## Biaxial strain in its plane required for a target minimum direct gap in Hf2TeSeS2 (single layer)

For Hf2TeSeS2 (single layer), the biaxial strain in its plane is varied until the minimum direct gap is within 0.01 eV of 0.81 eV. The runs use WC in Quantum ESPRESSO. Geometries come from a prior relaxation with r2SCAN. The available settings are limited to 0, +0.5, +1 and +1.5 %.

Starting at 0 %, the result is 0.71 eV. Starting from an extreme setting gave a value that is too low. That leaves settings on one side only, and the next run, with +1 %, gives 0.82 eV.

This is within the tolerance, and the search ends here. Exactly 0.81 eV would correspond to about +0.909 %, by interpolation between runs.